The task is to find the strain along [100] under uniaxial stress that puts the density of SrFePt (Imma) at 9.643 g/cm³, with a tolerance of 0.006 g/cm³. We calculate with PET-OMat-S, using UPET. The available settings are -2.4, -1.2, 0, +1.2 and +2.4 %. There are no runs at any other setting.

Starting point: 0 %, which gives 9.600 g/cm³.

Current value: too low. The physics says that stretching a crystal usually lowers its density, so the next setting is -2.4 %, and it yields 9.646 g/cm³.

This lies within the tolerance of the target, and the search is done.

Exactly 9.643 g/cm³ lies at about -2.24 %, interpolated between runs.